This section seeks the biaxial strain in the (0001) plane at which MoSe2 (P6_3/mmc) attains a band gap of 0.800 eV, to within 0.009 eV, using PBE+D3(BJ) as implemented in VASP 6.6.1. Calculations are available only at -3, -1.5, 0, +1.5 and +3 %, so the answer can be given only in terms of these settings.

The first run, at 0 %, gives 0.729 eV. The value lies below the target, but one run alone cannot show which way to go, and a second run at -3 % therefore follows. It gives 0.819 eV. The target therefore lies between the results at -3 % and 0 %, so the next run is made at -1.5 %, between the two, and gives 0.773 eV. The search ends without a setting that meets the tolerance. The target of 0.800 eV lies between the results at the neighbouring settings -3 % and -1.5 %, yet neither comes close enough, the nearer being -3 % with 0.819 eV. A straight line between the two results would reach the target at about -2.4 %.